**Finding the strain along [001] under uniaxial stress at which Li2O (antifluorite) reaches a chosen minimum optical phonon frequency**

Here the aim is to adjust the strain along [001] under uniaxial stress until the minimum optical phonon frequency of Li2O (antifluorite) comes within 2.0 cm⁻¹ of 408.8 cm⁻¹. Each run is a calculation with PET-OMAD-S in UPET. In the present case, a calculation can be run at 0, +1.5, +3 and +4.5 % only.

At 0 %, the calculated value is 442.4 cm⁻¹.

Since the first run sat at the edge of the available settings and its value was too high, the remaining settings all lie on one side. Of these, +1.5 % is tried next and gives 431.6 cm⁻¹.

A straight line through the last two results reaches the target at about +4.7 %. The nearest available setting is +4.5 %, which gives 409.4 cm⁻¹.

The result meets the target of 408.8 cm⁻¹ within the tolerance, and no further runs are needed.